**Finding the strain along [0001] under uniaxial stress that gives TaSi7C8 (R3m) a target volume per atom**

Goal: a volume per atom of 10.87 Å³ for TaSi7C8 (R3m), within 0.01 Å³, by varying the strain along [0001] under uniaxial stress. All runs use PET-MAD-S 1.6 in UPET. The available settings are 0, +0.8, +1.6 and +2.4 %. Runs at other settings are not possible.

Starting at 0 %, the result is 10.81 Å³. So far the value is too low. Given that stretching a crystal usually gives it more volume, +1.6 % is run next and produces 10.93 Å³. The last two runs give a linear estimate of about +0.80 %, so the next run is at +0.8 %, the nearest available setting. It gives 10.87 Å³. The tolerance is met, which completes the search after three runs.